## Tuning Mn2AlAu (Pmmm) to a wanted volume per atom by varying the biaxial strain in the (001) plane

At what biaxial strain in the (001) plane does Mn2AlAu (Pmmm) reach a volume per atom of 14.33 Å³, to within 0.03 Å³? Calculations with PBEsol in VASP can settle this. The settings available are -1.5, -0.75, 0, +0.75 and +1.5 %. No other values can be run.

Starting at -0.75 %, the run gives 13.93 Å³. The value so far is too low. Since stretching a crystal usually gives it more volume, the next setting to try is 0 %, and that gives 14.06 Å³. A linear estimate from the last two runs says about +1.56 %. So the next run is at +1.5 %, the nearest available, giving 14.34 Å³. The result is within the tolerance around the target, which ends the search after three runs.